The aim is to find the biaxial strain in the (001) plane giving AlGa2P3 (I-4m2) a band gap of 1.45 eV, accurate to 0.01 eV. Each run is a PBE calculation in VASP. Only the settings -2.4, -1.6, -0.8 and 0 % are available for runs.

The first run, at 0 %, gives 1.68 eV. The first setting tried sits at the edge of the range, and the result was too high. Only settings on one side are left to try. -1.6 % comes next and yields 1.52 eV. A linear estimate from the last two runs gives about -2.30 %. The nearest setting we can use is -2.4 %, and it yields 1.44 eV. That is close enough to the target of 1.45 eV, and the search stops after three runs.